For PdPtAsI (single layer), I look for the biaxial strain in its plane that brings the mean nearest-neighbour distance to 2.5454 Å, with a tolerance of 0.0020 Å. Each run is a PET-OMAD-S calculation in UPET 0.3.1. For this question, I am limited to -1, 0, +1 and +2 %.

My first run is at +2 %. The result is 2.5715 Å. My result is too high at this point. Since stretching a crystal usually moves its atoms apart, the next setting should be 0 %. It gives 2.5465 Å. The result is close enough to the target, so I end the search after two runs.